Finding the share of Sb replaced by Bi that gives SbSBr (Pnma) a chosen formation energy

Using PET-OMat-S+D3(BJ) in UPET, we look for the share of Sb replaced by Bi that brings the formation energy of SbSBr (Pnma) to -0.652 eV/atom, within 0.005 eV/atom. Keep in mind that the settings are fixed in advance. Only 0, 25, 50, 75 and 100 % can be used.

At 50 %, the first run gives a value of -0.704 eV/atom. This is too low, and a single run does not show which way to go. So a second run is made at 75 %. It gives -0.726 eV/atom. Since the last step went the wrong way, the next run is at 25 %, on the other side. The result is -0.676 eV/atom. A straight line through the last two runs reaches the target at about 1 %. The nearest available setting is 0 %, which gives -0.651 eV/atom. Since this is close enough to -0.652 eV/atom, the search is complete.

The runs discussed above are gathered in the following table, listed in the order they were carried out.

| share replaced (%) | formation energy (eV/atom) |
|---|---|
| 50 | -0.704 |
| 75 | -0.726 |
| 25 | -0.676 |
| 0 | -0.651 |